**Finding the pressure at which ScGaS3 (P3m1) reaches a chosen minimum direct gap**

The task is to find the pressure at which ScGaS3 (P3m1) has a minimum direct gap of 1.387 eV, to within 0.004 eV, using calculations with PBE+D3(BJ) in VASP 6.6.1. Keep in mind that runs are available only at 0, 0.5, 1 and 1.5 GPa, so the answer has to be one of these values.

At 1 GPa, where we start, the calculation gives 1.361 eV.

Because the result is too low and a single run says nothing about the direction, we add a run at 0 GPa. The result is 1.300 eV.

The linear estimate based on the last two runs is about 1.43 GPa. Since 1.5 GPa is the nearest setting we have, we run there and find 1.390 eV.

This lies within the tolerance of the target, so the search ends here.